# Searching crystals that contain aluminium for a chosen refractive index

One by one, 13 crystals that contain aluminium are calculated with r2SCAN+D4 in the unnamed code, with the goal of finding a refractive index of 2.29 within 0.03.

For each candidate, the table below lists the band gap obtained in earlier calculations.

```json
[
  {"candidate": "AlAs", "structure": "zinc blende", "band gap (eV)": 1.800},
  {"candidate": "AlAgSiTe2Se2", "structure": "C2", "band gap (eV)": 1.979},
  {"candidate": "AlN", "structure": "zinc blende", "band gap (eV)": 3.947},
  {"candidate": "La2AlInO6", "structure": "R-3", "band gap (eV)": 4.975},
  {"candidate": "Zn2AlAgS3O", "structure": "Cm", "band gap (eV)": 1.619},
  {"candidate": "LiAlSe2", "structure": "I-42d", "band gap (eV)": 3.511},
  {"candidate": "Al4AsP3", "structure": "Amm2", "band gap (eV)": 1.663},
  {"candidate": "Al2TeS2", "structure": "I4_1md", "band gap (eV)": 3.113},
  {"candidate": "Zn2AlCuTe4", "structure": "I-42m", "band gap (eV)": 1.708},
  {"candidate": "Zn2AlAgSO3", "structure": "Cm", "band gap (eV)": 1.021},
  {"candidate": "AlAgSiS4", "structure": "I-4", "band gap (eV)": 3.354},
  {"candidate": "AlSe", "structure": "Pnnm", "band gap (eV)": 1.892},
  {"candidate": "MgZnAlCuTe4", "structure": "I-4", "band gap (eV)": 1.917}
]
```

Earlier results for crystals that contain aluminium show that those with a larger band gap mostly have a lower refractive index. This trend guides the choice among the candidates.

1. The search starts with MgZnAlCuTe4, whose refractive index is found to be 2.70.
2. Since the value is too high, we move to a crystal with a larger band gap, namely LiAlSe2 at 3.511 eV. Its result is 2.14.
3. From a linear estimate based on the last two results, the target should lie at a band gap near 3.084 eV. The nearest remaining candidate, Al2TeS2 at 3.113 eV, gives 2.27.

Since this result falls within the tolerance, this is the crystal that was sought, found after three runs.